Search over strain along [010] under uniaxial stress for a chosen volume per atom of Cd2TeSe (Cm)

Question: at which strain along [010] under uniaxial stress does the volume per atom of Cd2TeSe (Cm) reach 32.13 Å³, within 0.03 Å³? Answered with PET-MAD-S 1.6 calculations in UPET. Runs are limited to -3, -1.5, 0, +1.5 and +3 %.

Run 1 at 0 % yields 32.01 Å³. So far the result is too low. Because stretching a crystal usually gives it more volume, the search moves to +3 %. The result there is 32.27 Å³.

The last two points put the target near +1.4 % on a straight line. Run at +1.5 %, the nearest available, gives 32.14 Å³. That is near enough to 32.13 Å³, so the search ends after three runs.